### Using biaxial strain in the (111) plane to steer AlNi (CsCl type) toward a chosen mean nearest-neighbour distance

This search concerns AlNi (CsCl type): which biaxial strain in the (111) plane gives a mean nearest-neighbour distance of 2.459 Å, within 0.002 Å? Each run is a PET-MAD-S 1.6 calculation in UPET 0.3.1. Only the settings 0, +1.5, +3 and +4.5 % are available, so the search is limited to these values.

The search opens with a run at 0 %, which gives 2.479 Å. The value from the first run, made at the extreme setting, is too high. With only one direction left, we take +3 % next. The result is 2.458 Å. The result matches the target within the tolerance, so we stop here.